# On the share of Sb replaced by P required for a chosen density in Al5Sb4As (Cm)

Using GPAW at the PBEsol level, we search for the share of Sb replaced by P at which Al5Sb4As (Cm) attains a density of 3.322 g/cm³, to within 0.080 g/cm³. The search is restricted to the discrete settings 0, 37.5, 62.5, 75 and 100 %.

An initial run at 75 % yields 3.129 g/cm³. With the result too low and only one point available, the trend cannot be inferred, so we also calculate at 37.5 %, obtaining 3.722 g/cm³. A linear estimate based on the last two runs places the target near 63 %. The closest setting available is 62.5 %, which yields 3.342 g/cm³. As this matches 3.322 g/cm³ within the tolerance, the procedure is complete after three runs.